Search over biaxial strain in the (0001) plane for a target band gap in ZrSnSeS3 (P3m1)

This search looks for the biaxial strain in the (0001) plane that brings the band gap of ZrSnSeS3 (P3m1) to 0.928 eV within 0.010 eV. All runs use r2SCAN+rVV10 in VASP. All calculations start from structures previously relaxed with r2SCAN+D3(BJ). Only the settings -0.75, 0, +0.75 and +1.5 % were available for the runs.

The first run, at 0 %, gives 0.808 eV. The result lies below the target. To find out which way to move, the next run is made at +0.75 %, which gives 0.874 eV. Linear estimation from the last two runs gives about +1.36 %. At +1.5 %, the closest setting available, the result is 0.929 eV. This is within the tolerance, and the search ends after three runs.

Below, the runs are collected in the order in which they were performed.

| strain (%) | band gap (eV) |
|---|---|
| 0 | 0.808 |
| 0.75 | 0.874 |
| 1.5 | 0.929 |